The question is which of 13 crystals of three elements has a mean nearest-neighbour distance of 2.675 Å. A tolerance of 0.030 Å is allowed. Each candidate is calculated one at a time with CHGNet 0.3.0 in the chgnet package.

For every candidate, the mean atomic mass is already known. It is listed below.

| candidate | structure | mean atomic mass (u) |
|---|---|---|
| LaVO4 | I4_1/amd | 42.31 |
| MnFePt6 | P4/mmm | 160.16 |
| VInO3 | R32 | 42.75 |
| SrZrO3 | P4mm | 45.37 |
| LaNbO4 | I4_1/a | 49.30 |
| EuPd2Ge2 | P4/nmm | 102.01 |
| Ge6SeS5 | C2/m | 56.25 |
| Nb2VN3 | Cm | 46.46 |
| ZnHg3S4 | P-43m | 99.42 |
| Ga5SbAs4 | Imm2 | 77.01 |
| ZnCdSe2 | R3m | 83.93 |
| ZnCO3 | R-3c | 25.08 |
| La3YO6 | Pm | 60.16 |

We limit the rule to crystals of three elements. For these, earlier results show that a higher mean atomic mass mostly means a larger mean nearest-neighbour distance. The next candidate is chosen accordingly.

1. First candidate: Ga5SbAs4, with a mean nearest-neighbour distance of 2.512 Å.
2. Too low. The next candidate needs a higher mean atomic mass. We take ZnHg3S4, at 99.42 u. The result is 2.473 Å.
3. ZnHg3S4 breaks the rule of thumb. Its result moved away from the target. The mean atomic mass does not settle the matter alone. We keep searching. Since the result was below the target, we moved to a higher mean atomic mass and took EuPd2Ge2 (102.01 u), which gave 2.692 Å.

This crystal is the one we were looking for. The search ends.